The question is at which pressure the volume per atom of Sb (R-3m) reaches 27.713 Å³. A tolerance of 0.100 Å³ is allowed. Calculations with PBEsol in Quantum ESPRESSO answer it. The search is limited to the settings 0, 1, 2, 3 and 4 GPa.

First run: at 0 GPa, the value is 29.902 Å³. The value so far is too high. We know that pressure lowers the volume per atom. The next setting is therefore 1 GPa. It gives 29.271 Å³. The linear estimate from the last two runs is about 3.5 GPa. We run the nearest setting, 3 GPa. The result is 28.226 Å³. A linear estimate puts the target at about 4.0 GPa. The closest setting we can use is 4 GPa. This yields 27.743 Å³. The result is close enough to 27.713 Å³. No further run is needed.